### Finding the strain along [111] under uniaxial stress that gives LiZnP (half-Heusler) the wanted band gap

Here the target is a band gap of 1.13 eV for LiZnP (half-Heusler), within 0.01 eV, and the quantity we vary is the strain along [111] under uniaxial stress. Calculations are done with PBEsol in CP2K 2026.2. Keep in mind that calculations are available only at -2.25, -1.5, -0.75 and 0 %, so the answer has to be one of these settings.

The calculation at 0 % comes out at 1.20 eV. Result of the first run, at an extreme setting: too high. Settings on one side are therefore excluded, and -0.75 % is run next. It gives 1.16 eV. The linear estimate through the last two runs is about -1.31 %. At -1.5 %, the nearest setting available, the result is 1.13 eV. This is within the tolerance, so the search stops here.